Dependence of the density of BaSi2 (P-3m1) on pressure

For BaSi2 (P-3m1), we seek the pressure giving a density of 4.37 g/cm³, with a tolerance of 0.02 g/cm³, from PET-OMAD-S calculations carried out in UPET 0.3.1. Calculations are available only at 0, 1, 2 and 4 GPa.

Starting at 4 GPa, we obtain 4.67 g/cm³. The value so far is too high. Since pressure raises the density, the next run used 2 GPa, which gave 4.52 g/cm³. A straight line through the two most recent points meets the target near 0.0 GPa. The run at 0 GPa, the nearest possible setting, yields 4.36 g/cm³. This value falls within the tolerance, and no further runs are needed.

All runs are collected in the table below, in the order of execution.

| pressure (GPa) | density (g/cm³) |
|---|---|
| 4 | 4.67 |
| 2 | 4.52 |
| 0 | 4.36 |